We look for the pressure at which Mg3CdO4 (Cm) has a volume per atom of 12.04 Å³. A deviation of up to 0.03 Å³ is accepted. Each run is a PBEsol calculation with VASP. Runs can be done at 0, 2, 4 and 6 GPa and nowhere else. Any answer has to come from one of these settings.

We start at 0 GPa. The result is 12.24 Å³. So far the result is too high. From physics, pressure lowers the volume per atom. The next setting is chosen on the side this points to. 4 GPa gives 11.88 Å³. Drawing a straight line through the last two results gives about 2.2 GPa. The next run is at 2 GPa, the nearest option. The result is 12.06 Å³. The target is met at 2 GPa, which gives 12.06 Å³. The search took three runs.